The task is to find the pressure giving AlCo (CsCl type) a volume per atom of 10.550 Å³, to within 0.040 Å³. Runs are done with vdW-DF-cx in VASP. At present, runs can be done only at 0, 5, 10 and 15 GPa.

At 0 GPa, the first run gives 11.323 Å³. So far the result is too high, and pressure lowers the volume per atom. The search therefore moves to 5 GPa, giving 11.043 Å³.

A straight line through the last two runs reaches the target at about 13.8 GPa. The nearest available setting, 15 GPa, gives 10.576 Å³. This is within tolerance of the target, so the search ends.